Calculations with r2SCAN in VASP, done for one candidate at a time, are used to find which of 12 crystals of space group Cm has a minimum direct gap of 2.80 eV, within 0.10 eV. Geometries come from an earlier relaxation with PBEsol. The mean atomic mass, already known, is listed for each candidate below.

```json
[
  {"candidate": "Al3In2Sb3As2", "mean atomic mass (u)": 83},
  {"candidate": "Al3GaS6", "mean atomic mass (u)": 34},
  {"candidate": "K3TaNb2O9", "mean atomic mass (u)": 42},
  {"candidate": "Y2HfGeO7", "mean atomic mass (u)": 49},
  {"candidate": "ScAl2InO6", "mean atomic mass (u)": 31},
  {"candidate": "HfW2SnN4O4", "mean atomic mass (u)": 65},
  {"candidate": "Al3In2Sb2P3", "mean atomic mass (u)": 65},
  {"candidate": "ZrGePb2N4", "mean atomic mass (u)": 79},
  {"candidate": "AlGa2InP4", "mean atomic mass (u)": 51},
  {"candidate": "Al2GaSb2As", "mean atomic mass (u)": 74},
  {"candidate": "YAl4InN6", "mean atomic mass (u)": 33},
  {"candidate": "ZrSnPb2O6", "mean atomic mass (u)": 72}
]
```

Among crystals of space group Cm, a higher mean atomic mass has mostly gone with a smaller minimum direct gap in earlier results, and the search uses this as a guide.

Starting with AlGa2InP4, the calculation gives 1.60 eV.

Too low. Moving to a lower mean atomic mass, the next choice is YAl4InN6 (33 u), which yields 2.76 eV.

This is the crystal that was looked for, and the search ends here.